Tuning the volume per atom of ScAl2InN4 (P3m1) by pressure

Target: a volume per atom of 12.440 Å³ for ScAl2InN4 (P3m1), within 0.020 Å³. Calculations with r2SCAN in the unnamed plane-wave code search over pressure. Only the settings 0, 1.5, 3 and 4.5 GPa are available for runs.

Run one: 0 GPa, with 12.653 Å³.

So far the result is too high, and pressure lowers the volume per atom. The search therefore moves to 1.5 GPa: 12.543 Å³.

On a straight line through the last two points, the target lies at about 2.9 GPa. A run at the nearest setting, 3 GPa, gives 12.438 Å³.

That meets the target of 12.440 Å³ within tolerance. The search stops here, after three runs.

All runs, in the order made:

\begin{tabular}{lr}
\hline
pressure (GPa) & volume per atom (Å³) \\
\hline
0 & 12.653 \\
1.5 & 12.543 \\
3 & 12.438 \\
\hline
\end{tabular}